### Searching films that contain tellurium for a given ionisation energy

The task is to find, among 11 films that contain tellurium, a crystal whose ionisation energy is 4.76 eV within 0.06 eV. I run HSE06@PBE in GPAW 26.7.0 for one candidate after another. I took crystal structures that had already been relaxed with PBE. Earlier calculations give the band gap for each candidate, as listed here.

```
candidate,crystal structure,film,band gap (eV)
ZnBeTeS(11-20),R3m,5.9 Å,2.2
SrCdGeTe4(100),–,"13 Å, Te at the surface",1.1
CdTe(110),zinc blende,14.0 Å,1.8
SnPbTeSe(11-20),R3m,6.7 Å,0.8
Pb2TeSe(11-20),R-3m,9.0 Å,1.5
Zn2CdTe3(11-20),P3m1,4.5 Å,2.9
TeO2(010),P2_12_12_1,7.7 Å,4.3
Mg2Zn8Te5S5(11-20),–,"8 Å, Te at the surface",3.1
Ge2SnTe2Se(010),Cm,8.5 Å,1.2
Mg6Te2SeS3(10-10),P31m,6.4 Å,3.4
MgTe(110),zinc blende,4.6 Å,3.6
```

In earlier results for films that contain tellurium, the band gap and the ionisation energy mostly rise together: a larger band gap usually means a higher ionisation energy. I let this guide the search. I begin the search with Ge2SnTe2Se(010) and obtain 4.95 eV. Too high. The next candidate should have a smaller band gap, so I pick SnPbTeSe(11-20) (0.8 eV), which gives 4.72 eV. It matches the target of 4.76 eV within the tolerance, so this is the crystal I was looking for.